Here the aim is to find, among 10 crystals of space group Pm-3m, one with a density of 5.0 g/cm³, within 0.1 g/cm³. The calculations use PBE in the unnamed code and cover one candidate at a time. The following table gives the mean atomic mass of every candidate. This property is known in advance.

```
candidate  mean atomic mass (u)
ZrH4                      19.05
Zr4Al                     78.38
ZrAl3B3N                  27.33
LiW3N3                    85.78
Al3N2                     21.79
MgTeF6                    33.24
Sn5As3                   102.29
ZrAl3Si3                  36.63
Ge3SnN                    70.12
Mg3SiN                    23.00
```

For crystals of space group Pm-3m, a higher mean atomic mass mostly goes with a higher density. The search uses this as a guide.

Mg3SiN is the first candidate. Its density is 1.6 g/cm³. This lies below the target. A crystal with a higher mean atomic mass is tried next: Ge3SnN, at 70.12 u. The result is 4.0 g/cm³. A linear estimate from the last two results places the target near a mean atomic mass of 89.75 u. The closest remaining candidate is LiW3N3 (85.78 u). It gives 13.7 g/cm³. By a linear estimate, the target needs a mean atomic mass of about 71.73 u. Among the remaining crystals, Zr4Al is closest (78.38 u). It gives 5.0 g/cm³. The value is close enough to 5.0 g/cm³. This crystal is therefore the answer.